Among 14 crystals that contain lanthanum, a crystal with a maximum zone-centre phonon frequency without LO shift of 464.2 cm⁻¹, within 30.0 cm⁻¹, was sought. Candidates were calculated one after another with r2SCAN in the unnamed plane-wave code. The known values of mean atomic mass for the candidates were:

\begin{tabular}{lrr}
\hline
candidate & structure & mean atomic mass (u) \\
\hline
KLaHf2Se6 & P4/mmm & 101 \\
LaAlO3 & R-3c & 43 \\
KLaSn2O6 & P4/mmm & 51 \\
LaLuO3 & P-6m2 & 72 \\
LaBO3 & Pnma & 40 \\
LaPdSn & half-Heusler & 121 \\
LaCu2 & P6/mmm & 89 \\
LaSn3 & Cu3Au type & 124 \\
La2TlCdAg4 & P4/mmm & 128 \\
La5Pb3C & P6\_3/mcm & 148 \\
CaLa2SiO6 & R-3 & 44 \\
LaClO & P4/nmm & 63 \\
LaScIn2O6 & P-6m2 & 51 \\
La2InFeO6 & R-3 & 54 \\
\hline
\end{tabular}

Earlier results for crystals that contain lanthanum had shown that those with a higher mean atomic mass mostly had a lower maximum zone-centre phonon frequency without LO shift. This guided the choice of candidates.

La2TlCdAg4 was calculated first and gave 134.8 cm⁻¹. This was too low, so a crystal with a lower mean atomic mass came next: KLaHf2Se6, with 101 u. It gave 268.5 cm⁻¹. The linear estimate from the last two results pointed to a mean atomic mass of about 61 u, and LaClO, whose mean atomic mass was 63 u, came closest of the remaining crystals. It gave 463.7 cm⁻¹. The result matched the target of 464.2 cm⁻¹ within the tolerance, so this crystal was the one sought.